Target volume per atom of W2Mo2SeS7 (Pm): search over the biaxial strain in the (001) plane

We search for the biaxial strain in the (001) plane that gives W2Mo2SeS7 (Pm) a volume per atom of 17.769 Å³ within 0.020 Å³. The volume per atom is calculated with MACE-MPA-0+D3(BJ) in MACE. Only the settings -1.5, -1, -0.5 and 0 % are available for calculation.

Starting at -0.5 %, the result is 17.898 Å³. The search has so far given a value that is too high. We used the fact that stretching a crystal usually gives it more volume to choose the next setting. That setting is -1.5 %. The result is 17.638 Å³.

A linear estimate from the last two runs places the target near -1.00 %. The run at -1 %, the nearest available setting, gives 17.764 Å³. This result matches the target of 17.769 Å³ within the tolerance. The search ends here, after three runs.